At which biaxial strain in the (001) plane does Si5Ge3 (Pmm2) reach a volume per atom of 21.95 Å³, within 0.05 Å³? This is answered with Tersoff calculations in LAMMPS 22 Jul 2025. Only the settings 0, +1.5, +3 and +4.5 % are available for calculation.

Starting at 0 %, the result is 20.95 Å³. The last result was too low. The relevant physical fact is that stretching a crystal usually gives it more volume. Accordingly, +1.5 % was chosen next. This run gave 21.30 Å³.

A linear estimate gives about +4.3 %. The nearest setting that can be used is +4.5 %. It gives 21.97 Å³. This is within the tolerance. The search is complete.